I was looking for one among 13 crystals of space group R3m with an effective electron mass of 0.20 mₑ, to within 0.02 mₑ. Each candidate was calculated in turn in the unnamed plane-wave code using PBEsol. The band gap of each candidate was already known from earlier calculations:

| candidate | band gap (eV) |
|---|---|
| Al4GaAs5 | 1.2 |
| Al4GaSb5 | 0.6 |
| Al2InB2N5 | 1.0 |
| Pb2ClF3 | 3.8 |
| Al5Sb3P2 | 0.3 |
| YScGaInN4 | 0.9 |
| Mg2Cd2HgTe5 | 0.5 |
| Ga4In3P7 | 0.8 |
| BaSrHf2O6 | 3.7 |
| Al3InSb3As | 0.5 |
| YSc3InN5 | 0.4 |
| AlGa2In2P5 | 0.9 |
| MgCd3SiSnO8 | 0.9 |

For crystals of space group R3m, a larger band gap had mostly gone with a larger effective electron mass in earlier results. I chose candidates with that in mind.

I started with Ga4In3P7, which gave 0.08 mₑ.

Since the value was too low, I went for Al4GaAs5, with a larger band gap of 1.2 eV. It came out at 0.10 mₑ.

Too low, so I moved to a larger band gap and tried BaSrHf2O6, whose band gap is 3.7 eV. The result was 0.47 mₑ.

No untried candidate had a band gap between 1.2 eV and 3.7 eV, which is where the results and the search rule placed the crystal we were after. I closed the search at that point. The closest value came from Al4GaAs5, at 0.10 mₑ.